We search 12 crystals that contain selenium for a band gap of 6.163 eV, within 0.100 eV. Each candidate needs its own calculation. These use r2SCANh in VASP. The crystal structures were relaxed beforehand with r2SCAN. The table below lists the candidates with their known mean atomic mass.

```
candidate             mean atomic mass (u)
Nb2Pd3Se8 (Pbam)                      87.4
Ga2SeS2 (Imm2)                        56.5
Ge6TeSe5 (C2/m)                       79.9
MgCdSe2 (P-4m2)                       73.7
BeSeO4 (I-4)                          25.3
HgSe (zinc blende)                   139.8
MnSe2O6 (P2_1/c)                      34.3
Cu4Hg2GeSnSe8 (Amm2)                  92.4
CdHgTeSe (P222_1)                    129.9
BeSe (zinc blende)                    44.0
Zn3Cd2Se2S3 (R3m)                     67.5
AgBSe2 (I-42d)                        69.2
```

Earlier data on crystals that contain selenium help here. In these, the band gap is mostly smaller where the mean atomic mass is higher. This tells us which candidate to try. The first candidate is AgBSe2. Its band gap comes out as 2.690 eV. This is too low. So we pick a crystal with a lower mean atomic mass: BeSeO4, with 25.3 u. It gives 6.174 eV. This crystal meets the tolerance. The search ends after two runs.